Share of Ge replaced by Ni as a control on the gap between filled and empty levels of Ge3N4 (P6_3/m)

We ask at which share of Ge replaced by Ni the gap between filled and empty levels of Ge3N4 (P6_3/m) reaches 2.434 eV, within 0.100 eV, and answer this with calculations using MS-B86bl in VASP 6.6.1. A prior relaxation with r2SCAN supplies the crystal structures for these calculations. Runs are available at 0, 4.17, 8.33 and 16.67 % and at no other settings.

Starting at 4.17 %, we find 0.262 eV. The first value is too low, but the way up is not yet clear. A run at 8.33 % gives 0.017 eV. The last step goes the wrong way, so the next run lies on the other side, at 0 %, and gives 2.430 eV. The value now falls within the tolerance, which ends the search after three runs.